At what biaxial strain in the (001) plane would the mean nearest-neighbour distance of SiGe (P2_1/m) reach 2.390 Å, within 0.001 Å? Calculations with Tersoff in LAMMPS were used to find out. Only a fixed set of settings was available for the simulations: -2, -1, 0, +1 and +2 %.

At 0 %, the starting point, the result was 2.377 Å. With the current value too low, the search drew on a basic fact: stretching a crystal usually moves its atoms apart. Following it, the next run was made at +1 % and gave 2.386 Å.

The change was in the right direction but too small, so +2 % was tried next and gave 2.393 Å. No setting hit the mark. The neighbours +1 % and +2 % bracketed 2.390 Å, yet both missed by more than the tolerance allowed. Of the two, +2 % came closest, with 2.393 Å, and a straight line through both results crossed the target near +1.6 %.